The question addressed is which biaxial strain in the (001) plane gives InAg (Pm) a strain normal to the plane of -2.629 % to within 0.300 %. The answer comes from a series of SevenNet-l3i5 calculations in SevenNet. Calculations are limited to a fixed set of settings, namely -1.6, -0.8, +0.8 and +1.6 %.

The initial run is made at -1.6 % and returns 3.224 %. The latest result is too high. The next setting is taken from the side indicated by the fact that a crystal that is stretched in a plane usually gets thinner across it, so the search proceeds to +0.8 %, where the value is -1.417 %. Following a straight line through the previous two runs, the target should lie near +1.43 %. The nearest setting that can be used is +1.6 %, and it yields -2.800 %. The target is met at +1.6 %, with -2.800 %, and the workflow finishes after three runs.